### A target effective hole mass among crystals that contain silicon

The question is which of 11 crystals that contain silicon has an effective hole mass of 0.7 mₑ to within 0.1 mₑ. The effective hole mass is obtained candidate by candidate from PBEsol calculations in VASP. Each candidate has already had its minimum direct gap calculated, and these earlier results are summarised below.

```
candidate	minimum direct gap (eV)
SiGe2SnO8 (P3m1)	2.7
HfSi2SnO8 (Cmmm)	2.8
Si3Ge5Sn2 (C2)	0.6
Zn2SiGeN4 (P2_1)	2.7
Si7GeC8 (F-43m)	1.3
Ba3Si6N2O12 (P-3)	4.9
TaIrSi (half-Heusler)	1.4
TiZn2SiO6 (R3)	2.8
Na2Si2Se5 (Cmcm)	2.5
CrSi2 (P6_422)	0.5
CaLi2SiO4 (I-42m)	5.8
```

Earlier results for crystals that contain silicon show that those with a larger minimum direct gap mostly have a larger effective hole mass, and we use this to guide the choice of the next candidate.

Si3Ge5Sn2 is calculated first, and its effective hole mass is 0.1 mₑ.

Since the result is below the target, we turn to a crystal with a larger minimum direct gap, namely TaIrSi (1.4 eV). It gives 0.7 mₑ.

The search is thus finished after two runs, since this crystal is the one we set out to find.